The question is at which pressure the lattice parameter b of TiSi2 (Fddd) reaches 8.20 Å, within 0.01 Å. I answer it with PET-OMat-S calculations in UPET. I can run the calculations only at the following settings: 0, 2.5, 5 and 7.5 GPa.

The first run, at 7.5 GPa, gives 8.07 Å. The last run left the value too low. Given that pressure usually shortens the lattice parameters, the next setting should be 5 GPa. With it I get 8.12 Å. A straight line through the last two runs reaches the target at about 1.0 GPa. The nearest available setting is 0 GPa, which gives 8.24 Å. Drawing a straight line through the last two runs puts the target at roughly 1.7 GPa. I take 2.5 GPa, the nearest available, and get 8.18 Å. The search ends without a match. Neighbouring settings 0 GPa and 2.5 GPa bracket the target of 8.20 Å, yet both results stay outside the tolerance. I record 2.5 GPa as the closest, with 8.18 Å, and note that linear interpolation puts the target at about 1.7 GPa.